**Following the volume per atom of Cs2AgSbI6 (P4/mmm) as the strain along [110] under uniaxial stress changes, up to the target value**

The question here is at which strain along [110] under uniaxial stress the volume per atom of Cs2AgSbI6 (P4/mmm) reaches 44.447 Å³, within 0.020 Å³, and we answer it with PBE+D3 calculations in SIESTA 5.4.2. Keep in mind, though, that runs are possible at -2.25, -1.5, -0.75 and 0 % and nowhere in between.

Our opening run at 0 % yields 44.720 Å³.
The value so far is too high, and since stretching a crystal usually gives it more volume, the next setting to try is -0.75 %, which gives 44.619 Å³.
Following a straight line through the last two results lands us near -2.03 %. Running at the closest setting, -2.25 %, we get 44.407 Å³.
The results at -2.25 % and -0.75 % bracket the target. Running at -1.5 %, between the two, gives 44.513 Å³.
Neither neighbouring setting does the job. The result for -2.25 % and the one for -1.5 % bracket the target of 44.447 Å³, but both are outside the tolerance, so the search stops without a match. The nearer one is -2.25 %, at 44.407 Å³, and interpolating linearly between them puts the target at about -1.97 %.